This search asks which of 8 crystals of four elements has a density of 8.167 g/cm³ to within 0.200 g/cm³. Candidates are calculated one by one with PBEsol, using VASP. The mean atomic mass is already known for every candidate and is listed below.

| candidate | structure | mean atomic mass (u) |
|---|---|---|
| SrLaNi2S6 | Fm-3m | 53.63 |
| GeSnTeSe | Amm2 | 99.48 |
| Zr8SiCN6 | C2/m | 53.37 |
| K4AuPd3Pb4 | C222 | 125.12 |
| HfCoNiSi2 | I-4m2 | 70.46 |
| MnFeCo5Pt | Pmmm | 75.07 |
| Ga4SbAsP2 | Pm | 67.19 |
| Na2PdGeO4 | P-3m1 | 36.13 |

Earlier results for crystals of four elements show that those with a higher mean atomic mass mostly have a higher density. This guides the choice of candidates. First we calculate Ga4SbAsP2 and obtain 4.926 g/cm³. That falls short. A crystal with a higher mean atomic mass is next, namely GeSnTeSe at 99.48 u, giving 6.265 g/cm³. Too low, so we pick a higher mean atomic mass. For K4AuPd3Pb4, with 125.12 u, we get 8.099 g/cm³. This is the crystal we were after, which ends the search after three runs.